For TaVO5 (P2/m), we look for the pressure that brings the lattice parameter c to 7.3480 Å, allowing a deviation of 0.0090 Å, and we do so by running PBEsol calculations in VASP. The only settings at which we can run the calculation are 0, 5, 10 and 15 GPa.

At 0 GPa, the first calculation gives a value of 7.4708 Å. To correct a value that is too high, we use the fact that pressure usually shortens the lattice parameters. It points to 5 GPa as the next setting, for which we find 7.4001 Å.

The straight line through the two most recent runs crosses the target at about 8.7 GPa. Taking the closest available setting, 10 GPa, we find 7.3452 Å. The result therefore lies close enough to the target of 7.3480 Å, and we stop after three runs.